For ScAl6GaN8 (C2/m), the task is to find the biaxial strain in the (100) plane at which the strain normal to the plane equals 1.230 % to within 0.100 %. The runs below are PET-OMat-S calculations done in UPET 0.3.1. The set of allowed settings is limited to -1.5, -0.75, +0.75 and +1.5 %.

At +1.5 %, the first run gives a value of -1.179 %. At this point the value is too low. It is known that a crystal that is stretched in a plane usually gets thinner across it, so the search moves to -0.75 %. The result there is 0.617 %. From the last two runs, a linear estimate gives about -1.52 %. The run at -1.5 %, the nearest setting available, yields 1.281 %. Since this is close enough to 1.230 %, the search is complete.